One candidate at a time, PBE calculations in VASP 6.6.1 give the electronic permittivity of 10 crystals of space group P4/nmm until one reaches 5.7, within 0.1.

For each candidate, earlier calculations have already given the minimum direct gap:

```
candidate	minimum direct gap (eV)
BaZnNF	1.55
MgSnO2	2.19
SrHCl	4.04
LaCuSO	1.69
NaLaSO	3.14
YClO	5.12
BaHCl	3.46
BaIF	4.03
SrClF	5.95
CaHCl	3.91
```

For crystals of space group P4/nmm, a larger minimum direct gap has mostly come with a lower electronic permittivity in earlier results, and the choice uses this.

Starting with BaHCl gives 3.6. Below target, so BaZnNF is chosen for its smaller minimum direct gap of 1.55 eV. It yields 5.7. The search ends here, after two runs. This crystal is the one sought.